Calculations with LDA in Quantum ESPRESSO 7.5 are used, one candidate at a time, to find which of 12 films that contain oxygen reaches an ionisation energy of 5.388 eV, allowing 0.100 eV.

For each candidate the mean nearest-neighbour distance is already known from earlier calculations, and these values are collected in the following table.

```
candidate        crystal structure                    film  mean nearest-neighbour distance (Å)
TiSiO4(010)                   Cmmm                  15.6 Å                               1.8034
Al2O3(100)                    C2/m                  17.0 Å                               1.7780
HfO2(100)                        –  9 Å, Hf at the surface                               2.0399
HfTiO4(010)                     Pc                  14.7 Å                               1.9052
RbScO2(11-20)                 R-3m                   8.0 Å                               2.2049
Li3Zn2SbO6(010)               C2/m                   4.5 Å                               1.9256
Sr2HfTiO6(100)                I4/m                   8.3 Å                               2.0217
SiGeO4(100)                 Pmn2_1                   8.3 Å                               1.7394
Ta2O5(010)                    Cmmm                  12.9 Å                               1.9185
GaInO3(10-10)             P6_3/mmc                  11.4 Å                               1.9515
MgGaInO4(11-20)                R3m                   8.3 Å                               1.9371
Ti3O5(001)                    Cmcm                   4.9 Å                               1.8392
```

Within films that contain oxygen, previous results suggest that a larger mean nearest-neighbour distance usually comes with a lower ionisation energy, so the mean nearest-neighbour distance serves as a guide.

First to be calculated is HfTiO4(010), which comes out at 7.641 eV. The value is too high, which points to a larger mean nearest-neighbour distance. The next choice, RbScO2(11-20) at 2.2049 Å, yields 3.727 eV. Following a straight line through the last two results, the target should lie at a mean nearest-neighbour distance of about 2.0777 Å. The nearest candidate still available is HfO2(100), with 2.0399 Å, and it gives 5.338 eV. This result lies within the tolerance, and the crystal is the one sought.